# Looking for the strain along [0001] under uniaxial stress that gives Si3N4 (P6_3/m) the wanted band gap

We want the band gap of Si3N4 (P6_3/m) at 4.34 eV, within 0.02 eV, and need the strain along [0001] under uniaxial stress that gets us there. Method: PBEsol, program: GPAW. The available settings are limited to -1.5, -0.75, 0, +0.75 and +1.5 %, and the answer must be sought among these.

At +0.75 % the first run comes out at 4.01 eV. Too low so far. To see which direction helps, a second run at +1.5 %: 3.85 eV. From a straight line through the two latest results, the target should be near -0.80 %. At -0.75 %, the closest option, the result is 4.34 eV. That matches 4.34 eV within the tolerance. Search finished.